Finding a suitable elastic constant C12 among crystals of space group P6_3mc

Among 15 crystals of space group P6_3mc, we look for one with an elastic constant C12 of 116 GPa, within 5 GPa. The elastic constant C12 is calculated with MACE-MPA-0 using MACE, for one candidate after another. Each candidate's mean nearest-neighbour distance has been calculated before, and the values are summarised below.

| candidate | mean nearest-neighbour distance (Å) |
|---|---|
| TiAlMoC | 2.2585 |
| MgIn2SbP | 2.7740 |
| VAlC2 | 1.9140 |
| MoSiC2 | 1.9248 |
| MgHgTe2 | 2.8376 |
| CaIn2SbP | 2.8250 |
| Be2HgS3 | 2.1667 |
| Zn2HgS3 | 2.3904 |
| Zn2CuO3 | 1.9822 |
| BaIn2SbP | 2.9122 |
| MgZn2O3 | 1.9969 |
| Zn2CdO3 | 2.0282 |
| SrIn2SbP | 2.8644 |
| LiZnGe | 2.6074 |
| TiAlWC | 2.2611 |

In earlier results for crystals of space group P6_3mc, the mean nearest-neighbour distance and the elastic constant C12 have mostly moved in opposite directions, so that a larger mean nearest-neighbour distance usually means a lower elastic constant C12. We follow this pattern when choosing the next candidate. We begin with Zn2CdO3. Its elastic constant C12 comes out as 87 GPa. Below the target: a smaller mean nearest-neighbour distance is needed, and VAlC2, at 1.9140 Å, gives 162 GPa. A linear estimate from the two most recent results suggests a mean nearest-neighbour distance of roughly 1.9840 Å. The closest candidate left is Zn2CuO3, at 1.9822 Å, which yields 118 GPa. This matches the target within the tolerance, so this crystal is the one we were looking for.